Which of 10 crystals that contain iodine gives a band gap of 1.35 eV? We accept results within 0.10 eV. Calculations use PBE0 in PySCF, one candidate at a time. The geometries come from an earlier relaxation with PBE+D3(BJ). Known values of mean atomic mass for the candidates:

```
candidate         mean atomic mass (u)
AsI3 (R-3)                       113.9
AuI (P4_2/ncm)                   161.9
YPbPI2 (P-6m2)                   116.2
LiAlI4 (P-4m2)                    90.3
Cd2AsI (R3m)                     106.7
AsPI6 (R3)                       108.4
Cd2PI (R3m)                       95.7
LaAsI6 (R3)                      121.9
LaI3 (R-3)                       129.9
PbI2 (CdI2 type)                 153.7
```

Among crystals that contain iodine, a higher mean atomic mass mostly goes with a larger band gap. This comes from earlier results. It helps us pick the next candidate.

1. The first candidate is AsPI6. Its band gap comes out as 3.23 eV.
2. Since the value is too high, we look for a lower mean atomic mass. LiAlI4 has 90.3 u. It gives 1.40 eV.

This crystal meets the target of 1.35 eV within the tolerance. We stop here, after two runs.